I want to know at what biaxial strain in the (0001) plane the static permittivity of BaTiO3 (R3m) comes to 28.5, within 0.4, and I determine this from PBE calculations run in VASP. Runs are available only at -2, -1, 0, +1 and +2 %.

Starting point: 0 %, with a result of 31.5. The result lies above the target. To see which way the value moves, I made a second run at +1 %. It comes out at 29.8. From the last two runs, a linear estimate points to about +1.8 %, so I chose +2 % as the nearest available setting. It gives 28.3. This is close enough to the target of 28.5, and the search ends after three runs.